**ZrTi2Pb3O9 (Cmmm): finding the right pressure for a target density**

This search looks for the pressure that brings the density of ZrTi2Pb3O9 (Cmmm) to 8.428 g/cm³ (tolerance 0.020 g/cm³). Calculations use PBEsol in the unnamed plane-wave code. The available settings are limited to 0, 2, 4, 6 and 8 GPa, and the answer must be sought among these.

At 0 GPa the first run comes out at 8.232 g/cm³.

2 GPa is the next setting to try, since the current value is too low and pressure raises the density. It comes out at 8.327 g/cm³.

Drawing a straight line through the last two points puts the target near 4.1 GPa. So next is 4 GPa: 8.418 g/cm³.

That is within the tolerance, so the search stops here after three runs.